Tuning the volume per atom of Sr2MgMoO6 (I4/m) by pressure

This entry seeks the pressure at which Sr2MgMoO6 (I4/m) has a volume per atom of 11.64 Å³. A deviation of 0.07 Å³ is accepted. The runs use PBEsol in the unnamed plane-wave code. The permitted settings are 0, 0.3, 3, 5 and 10 GPa. Runs at other settings are not possible.

Run one is at 3 GPa. It gives 11.92 Å³. It is known that pressure lowers the volume per atom. The value reached so far is too high. The next run therefore uses 10 GPa. Its result is 11.43 Å³. By a linear estimate, the target lies near 7.00 GPa. The next run uses 5 GPa, which is nearest. It gives 11.77 Å³. No available setting meets the target of 11.64 Å³. The two neighbouring settings 5 GPa and 10 GPa bracket it. Both results fall outside the tolerance. The nearest is 5 GPa, which gives 11.77 Å³. Linear interpolation puts the target near 6.91 GPa.